**Looking through films that contain tellurium for a crystal of the right ionisation energy**

The task is to pick, from 10 films that contain tellurium, a crystal whose ionisation energy is 5.62 eV, within 0.05 eV. The ionisation energy is computed with r2SCAN in VASP 6.6.1, one candidate after another. Before these calculations, the structures had been relaxed with a different method, PBEsol.

Here is the band gap for each candidate, taken from earlier calculations:

```
candidate         crystal structure                     film  band gap (eV)
Sn2Sb2Te4Se(010)                 Cm                    6.1 Å           0.58
InTe(101)                    I4/mcm                    8.1 Å           0.31
Nb2Te3(010)                    C2/m                    3.6 Å           0.28
NaGaTe2(101)                 I4/mcm                   10.4 Å           1.19
Cd5Te4Se(010)                   R3m                    9.1 Å           1.84
Mg2ZnHg2Te5(010)                 Cm                    4.5 Å           2.29
Sn2Sb2Te5(010)                   Cm                   12.4 Å           0.47
TeSe2(10-11)                      –  10 Å, Se at the surface           0.34
Ge3TeSeS(010)                    Cm                    9.9 Å           0.73
SnPbTeSe(11-20)                 R3m                    8.7 Å           0.97
```

Among films that contain tellurium, the earlier results show a trend: a larger band gap mostly comes with a higher ionisation energy. This tells us where to look.

First up is NaGaTe2(101), and its ionisation energy is 5.16 eV. Too low, so the next choice is Cd5Te4Se(010), whose band gap is larger at 1.84 eV. The result is 5.59 eV. With this result the crystal counts as a match for 5.62 eV, and no further candidates need to be checked.